### The formation energy of crystals that contain titanium and a search for a target value

Using VASP with r2SCAN, the formation energy is calculated for one candidate at a time, to find which of 14 crystals that contain titanium has a value of -1.81 eV/atom, within 0.10 eV/atom. The table below lists the mean nearest-neighbour distance of each candidate, taken from earlier calculations.

\begin{tabular}{lrr}
\hline
candidate & structure & mean nearest-neighbour distance (Å) \\
\hline
TiAl6Mo & C2/m & 2.679 \\
HfTiGeO6 & Imm2 & 2.030 \\
BaTiO3 & R3m & 2.066 \\
MgTiO3 & Pnma & 1.971 \\
SrCaTi2O6 & I-42m & 2.069 \\
ZrTiS4 & C2/m & 2.406 \\
Ti2SiSnO8 & Imm2 & 1.864 \\
ZrTiPb2O6 & Fm-3m & 2.154 \\
YSc2TiO6 & R32 & 2.012 \\
TiIn & P4/mmm & 2.982 \\
Ti3Nb2N5 & I4/mmm & 2.130 \\
Sr2TiGeO6 & Fm-3m & 2.071 \\
TiSiO4 & C2 & 1.695 \\
Hf3Ti2TaN6 & C2/m & 2.188 \\
\hline
\end{tabular}

Previous results for crystals that contain titanium indicate that the formation energy is mostly higher where the mean nearest-neighbour distance is larger. This relation guided the search.

1. The first candidate is MgTiO3, and its formation energy comes out as -3.21 eV/atom.
2. Since the result is below the target, a crystal with a larger mean nearest-neighbour distance is chosen next. This is ZrTiS4, whose mean nearest-neighbour distance is 2.406 Å, and it gives -1.51 eV/atom.
3. A linear estimate points to a mean nearest-neighbour distance of about 2.329 Å. Among the remaining crystals, Hf3Ti2TaN6 is closest (2.188 Å). For it, -1.81 eV/atom is found.

This matches the target of -1.81 eV/atom within the tolerance, so the search among the crystals ends here.